Among 11 films with (110) faces that contain oxygen, we seek one whose band gap equals 5.073 eV within 0.200 eV, evaluating the candidates one after another with r2SCAN in the unnamed code. The table below gives the mean nearest-neighbour distance of each candidate, taken from earlier calculations.

\begin{tabular}{lrrr}
\hline
candidate & crystal structure & film & mean nearest-neighbour distance (Å) \\
\hline
AlWO4(110) & C2/m & 4.8 Å & 1.8299 \\
WO2(110) & P4\_2/mnm & 7.0 Å & 1.9407 \\
CaZn2CdO4(110) & – & 9 Å, Ca at the surface & 2.1520 \\
SnSiO4(110) & C222\_1 & 15.4 Å & 1.6807 \\
NiWO4(110) & P2/c & 7.1 Å & 1.8609 \\
TaCrO4(110) & I4\_1md & 9.3 Å & 1.9013 \\
SiGeO4(110) & C222\_1 & 5.0 Å & 1.6496 \\
Mg2As2O7(110) & C2/m & 5.2 Å & 1.7391 \\
Sr2SnO4(110) & Cmce & 13.0 Å & 2.1401 \\
MoO2(110) & fluorite & 8.7 Å & 2.0634 \\
VO2(110) & rutile & 12.8 Å & 1.8280 \\
\hline
\end{tabular}

The choice of candidates was guided by earlier results for films with (110) faces that contain oxygen, in which a larger mean nearest-neighbour distance mostly came with a smaller band gap. The search starts with SnSiO4(110), for which the band gap is 3.270 eV. Since the result lies below the target, we turn to a crystal with a smaller mean nearest-neighbour distance, namely SiGeO4(110) (1.6496 Å), which yields 5.132 eV. Its value matches the target of 5.073 eV within the tolerance, so this crystal is the one the search was looking for.